**Target lattice parameter a for Bi2Sb2Te3Se3 (single layer), varying the share of Se replaced by S**

This search looks for the share of Se replaced by S that brings the lattice parameter a of Bi2Sb2Te3Se3 (single layer) to 4.201 Å, within 0.004 Å, using PBE in GPAW. Calculations are available at 0, 33.3, 66.7 and 100 % and at no other settings.

First run at 66.7 % gives 4.211 Å. That is too high, and one run does not show which way to go, so a second run is made at 100 %. It gives 4.189 Å. Neither 66.7 % nor 100 % is within the tolerance, although 4.201 Å falls between their results and no available setting lies between them. Best: 66.7 %, 4.211 Å. Interpolating linearly gives about 82 %.